# Finding a crystal with a given minimum direct gap among crystals of space group Pm

Among 10 crystals of space group Pm, we look for one whose minimum direct gap equals 3.4 eV to within 0.1 eV. The minimum direct gap is calculated with PBEsol in ABINIT, one candidate after another.

The table below gives the volume per atom of every candidate, taken from earlier calculations.

\begin{tabular}{lr}
\hline
candidate & volume per atom (Å³) \\
\hline
GaInAsP & 23.97 \\
Al4SeS3 & 23.53 \\
Al3GaAs2P2 & 21.60 \\
Cd4SeS3 & 25.56 \\
GaAl3N4 & 10.75 \\
RbNaH2O2 & 15.76 \\
In4SeS3 & 23.75 \\
Zn4SeS3 & 19.97 \\
K2PNO6 & 17.15 \\
Ga4SeS3 & 22.97 \\
\hline
\end{tabular}

For crystals of space group Pm, earlier results suggest that the volume per atom and the minimum direct gap tend to move in opposite directions: a larger volume per atom mostly comes with a smaller minimum direct gap. This helps us choose among the candidates. The first candidate is GaInAsP, and the calculation gives a minimum direct gap of 0.2 eV. To raise the result, a candidate with a smaller volume per atom is selected: GaAl3N4 (10.75 Å³), giving 3.4 eV. Since this is within the tolerance of the target, this crystal is the one we were looking for.